Using MACE 0.3.16 with MACE-MPA-0, candidates among 10 crystals of three elements are calculated one by one until one has a maximum zone-centre phonon frequency without LO shift of 221.5 cm⁻¹, within 20.0 cm⁻¹. From previous calculations, the volume per atom of each candidate is listed below.

| candidate | structure | volume per atom (Å³) |
|---|---|---|
| NbSiO4 | I4_1md | 10.20 |
| Ta2Nb3N5 | Immm | 11.08 |
| In3As2P | Pmm2 | 28.59 |
| Co3IrSi4 | R3 | 11.47 |
| Ta5CrC6 | Cmmm | 10.82 |
| Nb3RuO8 | Immm | 11.91 |
| Fe3Co2Cu7 | P-4m2 | 11.94 |
| Ta3NbSe10 | Pm | 28.27 |
| Ca4SbAs | I4mm | 29.92 |
| Al7Co2Ni5 | P2/m | 11.89 |

Guide for the choice: in earlier results for crystals of three elements, a larger volume per atom mostly comes with a lower maximum zone-centre phonon frequency without LO shift.

For Ta2Nb3N5, taken first, the maximum zone-centre phonon frequency without LO shift is 523.9 cm⁻¹.

Since the value is too high, a crystal with a larger volume per atom is chosen next. This is Ta3NbSe10, with 28.27 Å³, and it gives 215.6 cm⁻¹.

This crystal fits the target, and the search ends after two runs.